A crystal with a specified formation energy from among crystals that contain tin

We sought which of 9 crystals that contain tin has a formation energy of -1.39 eV/atom, within 0.06 eV/atom, calculating the formation energy one candidate at a time with PET-OMat-S in UPET.

The mean nearest-neighbour distance of each candidate is known from earlier calculations and is listed in the following table.

| candidate | mean nearest-neighbour distance (Å) |
|---|---|
| SnPbSe2 (P4/nmm) | 3.03 |
| Ge5SnN8 (Pm) | 1.87 |
| Sn2PN (R-3m) | 2.57 |
| Co3Sn2SeS (R3m) | 2.33 |
| Ca2SnPI3 (P4/mmm) | 3.09 |
| Si2Ge3Sn2C (Amm2) | 2.27 |
| TiVSnC (P3m1) | 2.14 |
| Co2CuAg3Sn2 (Amm2) | 2.68 |
| CsSnIBrCl (Pmmm) | 3.16 |

For crystals that contain tin, earlier results indicate that the formation energy is mostly lower where the mean nearest-neighbour distance is larger. We use this to guide the choice.

A first calculation for Ge5SnN8 gives -0.01 eV/atom. As the result is too high, SnPbSe2 was taken next because of its larger mean nearest-neighbour distance, 3.03 Å, and it gives -0.50 eV/atom. With the result above the target, we turned to CsSnIBrCl, whose mean nearest-neighbour distance of 3.16 Å is larger, and found -1.35 eV/atom. This matches the target of -1.39 eV/atom within the tolerance, so this crystal is the one in question.